One candidate at a time, the shear modulus of 10 crystals that contain oxygen is calculated with SevenNet-l3i5 in SevenNet until one comes to 21 GPa, within 2 GPa.

Earlier calculations give the formation energy of each candidate:

| candidate | structure | formation energy (eV/atom) |
|---|---|---|
| AlGaI6O18 | P3 | -0.7448 |
| YGaO3 | R3c | -2.6527 |
| PbSO4 | Pmn2_1 | -1.4518 |
| TiSiN2O | Cc | -1.7466 |
| Sr3PbO | Pm-3m | -1.4506 |
| Sr2ScTaO6 | Amm2 | -3.1396 |
| CaZrO3 | Imma | -3.2258 |
| Zn4SiSnO8 | F-43m | -1.6360 |
| ZnCdGeSnO6 | R3 | -1.4595 |
| LuYSiGeO7 | P1 | -2.9347 |

For crystals that contain oxygen, previous results link a higher formation energy to a lower shear modulus in most cases, which informs the next choice. First calculated: ZnCdGeSnO6, at 40 GPa. To bring the value down, AlGaI6O18 is taken next, with a higher formation energy of -0.7448 eV/atom. It gives 16 GPa. The value is below the target, so Sr3PbO comes next. Its formation energy, -1.4506 eV/atom, is lower, and its result is 20 GPa. This is the crystal that was looked for, after three runs.